Which shear strain between [001] and [010] gives Al4As3P (Amm2) the wanted band gap

At what shear strain between [001] and [010] does the band gap of Al4As3P (Amm2) reach 1.01 eV, within 0.01 eV? Calculations with PBEsol in VASP 6.6.1 answer the question. The calculations could be run only at 0, +1.8, +3.6 and +5.4 %.

The search begins at +5.4 %, which gives 0.89 eV.

Starting at one end of the range gave a value below the target. The search can now only go in one direction. It continues with +3.6 %. The result there is 1.01 eV. This result is close enough to the target of 1.01 eV. The search is over after two runs.